**Search over pressure for a target band gap in Hg3AsSe4I (P6_3mc)**

We search for the pressure at which the band gap of Hg3AsSe4I (P6_3mc) reaches 1.42 eV within 0.01 eV, using RPBE calculations in SIESTA. A preceding relaxation with PBEsol provides the crystal structures used here. The available settings are limited to 0, 1.5, 3 and 4.5 GPa.

We start at 0 GPa and obtain 1.50 eV. The result at the extreme setting exceeds the target, which leaves settings on a single side. Of these, 1.5 GPa is the next to run, and it returns 1.42 eV. The result meets the target of 1.42 eV within the tolerance, so the search stops after two runs.